# BiBr3 (P6_322): finding the biaxial strain in the (0001) plane that gives a chosen mean nearest-neighbour distance

This section determines the biaxial strain in the (0001) plane at which BiBr3 (P6_322) attains a mean nearest-neighbour distance of 2.872 Å, with a tolerance of 0.001 Å. All runs use rev-vdW-DF2 in Quantum ESPRESSO. Only the settings -4.5, -3, -1.5 and 0 % can be computed.

The first run, at 0 %, gives 2.894 Å. The value so far is too high. It is known that stretching a crystal usually moves its atoms apart. The next setting is therefore -1.5 %, on the side this points to. It gives 2.887 Å. The last two runs define a straight line. It meets the target at roughly -4.7 %, so the next run is at -4.5 %. The value is 2.871 Å. With this result the target is met within the tolerance. In total the search took three runs.